Goal: a maximum zone-centre phonon frequency without LO shift of 432.01 cm⁻¹ for NbMoS4 (P-6m2), within 1.00 cm⁻¹, set by biaxial strain in the (0001) plane. All runs are PBE+D3(BJ) calculations in the unnamed code. Runs are possible only at 0, +1, +2 and +3 %.

At 0 %, the result is 444.67 cm⁻¹. The first run already used a setting at the end of the range, and its value came out too high. That leaves only the settings on one side of it, so the next run uses +1 %. It gives 438.54 cm⁻¹.

A straight-line estimate gives about +2.1 %. The nearest setting, +2 %, yields 431.68 cm⁻¹. This meets the target: +2 % gives 431.68 cm⁻¹, after three runs.